# Worked exercise: finding the pressure that gives Mg3BiAs2P (P-6m2) a chosen density

The density of Mg3BiAs2P (P-6m2) depends on the pressure. We look for the pressure at which it equals 3.912 g/cm³, within 0.007 g/cm³. All runs use PBEsol in VASP 6.6.1. Only the settings 0, 0.5, 1, 1.5 and 2 GPa are available for the calculations.

Start with a run at 1 GPa. This gives 3.852 g/cm³. The value so far is too low. We know that pressure raises the density. This tells us which side to search. The next setting is 1.5 GPa, and it gives 3.891 g/cm³. A linear estimate from the last two runs gives about 1.77 GPa. The nearest setting we can use is 2 GPa. There the value is 3.928 g/cm³. Look at the neighbouring settings 1.5 GPa and 2 GPa. Their results bracket 3.912 g/cm³. Both miss the tolerance. The best available choice is 2 GPa, at 3.928 g/cm³. Interpolating linearly gives an estimate of about 1.78 GPa.